We want to find the share of S replaced by Te at which SrS (rock salt) has a volume per atom of 36.46 Å³, give or take 0.50 Å³. To get there, we run PBEsol in VASP 6.6.1. We can only run it at 0, 25, 50, 75 and 100 %, so those are the settings to pick from.

First try: 75 %, which gives 34.03 Å³. The value is below the target, but one run doesn't tell us which way to move. At 100 % we get 36.17 Å³. We can stop here. At 100 % the value is 36.17 Å³, which meets the target of 36.46 Å³, after two runs.